**Matching a target ionisation energy among single layers that contain sulfur**

Candidates from a set of 9 single layers that contain sulfur are calculated one at a time with PBEsol in CP2K 2026.2, until one shows an ionisation energy of 5.7 eV within 0.1 eV. The calculations start from structures relaxed with PBE+D3(BJ).

We collect the band gap of the candidates, taken from earlier calculations, in the following table.

\begin{tabular}{lr}
\hline
candidate & band gap (eV) \\
\hline
PtS2 & 1.810 \\
ZrHfS4 & 1.047 \\
Hf2TiS6 & 0.546 \\
MoS2 & 1.810 \\
HfS2 & 1.188 \\
HfSnS4 & 0.236 \\
WMo2S6 & 1.836 \\
W2MoS6 & 1.875 \\
PtSnS4 & 1.253 \\
\hline
\end{tabular}

Among single layers that contain sulfur, a larger band gap mostly goes with a lower ionisation energy in earlier results. We use this trend to choose the next candidate.

A first calculation for ZrHfS4 gives 6.6 eV. Since the result is too high, the next candidate has a larger band gap. For W2MoS6 (1.875 eV), we obtain 5.7 eV. This crystal therefore matches the target of 5.7 eV, and the search stops after two runs.